**Biaxial strain in the (001) plane required for a given strain normal to the plane of TaAlPb2O6 (P4/mmm)**

This section determines the biaxial strain in the (001) plane required for TaAlPb2O6 (P4/mmm) to reach a strain normal to the plane of 0.9 % within 0.1 %. All runs were performed in SIESTA at the PBE level. Calculations are available only at -1, -0.5, +0.5 and +1 %.

The first setting tested was +0.5 %, giving -0.4 %. As the result is too low and a crystal that is stretched in a plane usually gets thinner across it, the search was moved accordingly. With -0.5 %, 0.4 % was obtained. From a straight line through the last two points, the target is expected at approximately -1.12 %, so the nearest available setting, -1 %, was used next, giving 0.9 %. The target of 0.9 % is thereby met within the tolerance, and the search was stopped.